Which of 9 crystals that contain yttrium has a volume per atom of 13.4 Å³, within 0.4 Å³? To find out, the volume per atom is calculated with PET-OMat-S in UPET 0.3.1, one candidate at a time.

The following table gives the known mean atomic mass for every candidate.

<table>
<tr><th>candidate</th><th>structure</th><th>mean atomic mass (u)</th></tr>
<tr><td>YAl2N3</td><td>P3m1</td><td>30.8</td></tr>
<tr><td>YAgPb</td><td>P-62m</td><td>134.7</td></tr>
<tr><td>Y2GaBN4</td><td>P3m1</td><td>39.3</td></tr>
<tr><td>YGa4InN6</td><td>P3m1</td><td>47.2</td></tr>
<tr><td>Y2ZnHg</td><td>Heusler</td><td>110.9</td></tr>
<tr><td>YAl8Ni4</td><td>I4/mmm</td><td>41.5</td></tr>
<tr><td>Y2HfO5</td><td>Cmcm</td><td>54.5</td></tr>
<tr><td>YTlAu2</td><td>Heusler</td><td>171.8</td></tr>
<tr><td>LiYSi</td><td>P-62m</td><td>41.3</td></tr>
</table>

Earlier results for crystals that contain yttrium offer a useful guide: among them, a higher mean atomic mass mostly goes with a larger volume per atom. That pattern shapes the choice of which candidate to try. The calculation begins with Y2GaBN4 and returns 14.1 Å³. That is too high, so the next candidate should have a lower mean atomic mass: YAl2N3, with 30.8 u. It gives 13.0 Å³. This is within the tolerance of the target value, so this crystal is the answer.